Setting the density of HgCl2 (Pnma) through the choice of biaxial strain in the (100) plane

Calculations with HSE06+D3 in VASP determine at which biaxial strain in the (100) plane the density of HgCl2 (Pnma) reaches 5.14 g/cm³ within 0.02 g/cm³. Computations were restricted to 0, +1.5, +3 and +4.5 %.

At +1.5 %, the first run yields 5.01 g/cm³. As stretching a crystal usually lowers its density and the result so far is too low, the search moves to 0 %, giving 5.13 g/cm³. The result matches the target of 5.14 g/cm³ within tolerance, and no further runs are needed.